We calculate the volume per atom of Co3Ni2Pd5 (P3m1) with SevenNet-l3i5 in SevenNet at several values of the strain along [11-20] under uniaxial stress until it equals 13.328 Å³ within 0.009 Å³. Runs can be made at -1.5, 0, +1.5 and +3 % only.

At 0 %: 13.398 Å³. Value too high. Since stretching a crystal usually gives it more volume, next: -1.5 %, giving 13.330 Å³. This matches 13.328 Å³ within the tolerance. The search ends after two runs.